WS2 (R3m): setting the density through the choice of biaxial strain in the (0001) plane

To find the biaxial strain in the (0001) plane at which WS2 (R3m) has a density of 8.520 g/cm³ (within 0.030 g/cm³), I ran a series of PET-OMAD-S+D3(BJ) calculations in UPET. Calculations can only be run at the following settings: -4.5, -3, -1.5 and 0 %.

At 0 %, the calculation gives 8.341 g/cm³.

Because stretching a crystal usually lowers its density, and the current value is too low, the appropriate next step is -1.5 %. The run there gives 8.540 g/cm³. That is close enough to the target of 8.520 g/cm³, and the search concludes after two runs.